The aim was to find the thickness of a film with (11-20) faces for which the mean nearest-neighbour distance of HfTaN2 (P-6m2) equals 2.1150 Å within 0.0040 Å. All runs used LDA in Quantum ESPRESSO. Calculations are available only at the following settings: 4.5, 6, 7.5 and 9 Å.

At 7.5 Å, the calculation gives 2.0956 Å. This lies below the target. A second run at 4.5 Å, needed to determine the direction of change, yields 2.0269 Å. Since the last step increased the deviation, we turned to the other side, at 9 Å, which gives 2.1137 Å. The result is within the tolerance, so no further runs were required.